**The strain along [001] under uniaxial stress at which Nb2V2CN3 (Cm) reaches a chosen volume per atom**

At which strain along [001] under uniaxial stress does Nb2V2CN3 (Cm) have a volume per atom of 10.01 Å³, within 0.01 Å³? To find out, we run PBE calculations in the unnamed code at several settings. Here the available settings are -3, -2, -1 and 0 %, and results exist for no others.

At 0 %, the first run gives a value of 10.06 Å³. As the value we have is too high, we use the fact that stretching a crystal usually gives it more volume to decide where to go next. This points to −1 %, for which the calculation gives 10.01 Å³. This is within the tolerance, so the search ends here after two runs.